# Finding the pressure at which Ta2Nb2CN3 (P4/mmm) reaches a given volume per atom

Aim: find the pressure at which Ta2Nb2CN3 (P4/mmm) has a volume per atom of 10.83 Å³ (tolerance 0.01 Å³). Method: PBE, run in VASP 6.6.1. The available settings are 0, 2, 4, 6 and 8 GPa. No runs are possible between or beyond them.

Run 1, at 0 GPa, gives 10.90 Å³. 4 GPa next, because the value is too high and pressure lowers the volume per atom. Result: 10.77 Å³. Drawing a straight line through the last two points puts the target near 2.2 GPa. The closest setting on offer is 2 GPa. Result: 10.84 Å³. That meets the target of 10.83 Å³ within tolerance. No further runs needed.